Search among 9 crystals that contain indium for a band gap of 2.95 eV, tolerance 0.10 eV. Method: PBEsol0 in VASP, one candidate per run. The crystal structures were relaxed beforehand with r2SCAN. The mean atomic mass of each candidate is already known:

```
candidate	mean atomic mass (u)
AlInO3 (R-3)	37.96
GaIn4Sb2As3 (Cm)	99.73
AlIn3N4 (P3m1)	53.43
LiInS2 (R-3m)	46.47
InAlN2 (P-4m2)	42.45
Sc2In2P3F3 (C2)	46.95
ScAl2In3N6 (Cm)	43.95
GaInSb2 (P3m1)	107.02
AlGa2In2Sb5 (C222)	100.49
```

Earlier results for crystals that contain indium show that a higher mean atomic mass mostly goes with a smaller band gap. This guides the choice. AlGa2In2Sb5 is calculated first and gives 1.19 eV. Too low. Next is a crystal with a lower mean atomic mass: Sc2In2P3F3, at 46.95 u. It gives 1.77 eV. Too low, so we look for a lower mean atomic mass. AlInO3 has 37.96 u. It gives 4.97 eV. By a straight line through the last two results, the target lies near 43.63 u in mean atomic mass. ScAl2In3N6 is closest at 43.95 u. It gives 2.98 eV. This crystal fits the target 2.95 eV. The search ends here, after four runs.